The question is at which biaxial strain in the (0001) plane the minimum optical phonon frequency of In3Ni2 (P-3m1) reaches 106.25 cm⁻¹, within 0.50 cm⁻¹. I answer it with PET-OMat-S calculations in UPET. My calculations are restricted to the settings -2, -1, 0, +1 and +2 %, so I cannot evaluate any value in between.

At 0 %, the first calculation yields 102.34 cm⁻¹.

The value is too low, but I do not yet know the direction. At +1 %, I obtain 98.05 cm⁻¹.

A straight line through the last two runs reaches the target at about -0.9 %. The nearest available setting is -1 %, which gives 105.02 cm⁻¹.

The direction was right, but the step too short. At -2 %, further on, the result is 107.57 cm⁻¹.

I stop here with no setting inside the tolerance. The results for the adjacent settings -2 % and -1 % lie on either side of 106.25 cm⁻¹. Of these, -1 % comes closer, at 105.02 cm⁻¹. Interpolating linearly between them, I would expect the target at about -1.5 %.

All runs described so far are summarized below in the order in which I carried them out.

| strain (%) | min. optical phonon at Γ (cm⁻¹) |
|---|---|
| 0 | 102.34 |
| 1 | 98.05 |
| -1 | 105.02 |
| -2 | 107.57 |